The share of Ge replaced by Si at which the density of MgCo6Ge6 (P6/mmm) equals 7.534 g/cm³, to within 0.100 g/cm³, is found by calculations in the unnamed plane-wave code with PBEsol. The set of settings for which results can be obtained is limited to 0, 33.3, 66.7, 83.3 and 100 %.

The search begins at 83.3 %, where the value is 6.421 g/cm³. Since the value is below the target and one run gives no direction, the next run is at 33.3 %. The result is 7.533 g/cm³. This meets the target 7.534 g/cm³ within the tolerance. The search ends, having taken two runs.